Our question concerns ScGe2SbTe5 (P3m1): which pressure yields a lattice parameter a of 4.1160 Å within 0.0040 Å? We proceed by running LDA calculations in SIESTA. Calculations are available only at 0, 1, 2 and 3 GPa, so the answer has to be one of these settings.

Starting at 0 GPa, we find 4.1675 Å. At present the result is too high. We know that pressure usually shortens the lattice parameters, and this points towards 2 GPa. That setting gives 4.1185 Å. The result is therefore acceptable and no further runs are needed.